We want the lattice parameter b of AlB5P6 (Amm2) to come to 3.241 Å, within 0.002 Å, and ask which pressure achieves this. The answer comes from PBE+D3(BJ) calculations in GPAW 26.7.0. Only the settings 0, 1.5, 3 and 6 GPa are open to calculation, and no values in between can be tried.

The search opens with a run at 0 GPa, which gives 3.282 Å. So far the value is too high. Physics gives a clear hint here: pressure usually shortens the lattice parameters. Following that hint, we move to 3 GPa and obtain 3.256 Å. By a straight-line estimate from the two latest runs, we need about 4.7 GPa. The closest setting is 6 GPa, which gives 3.241 Å. That is close enough to the target of 3.241 Å, so we stop.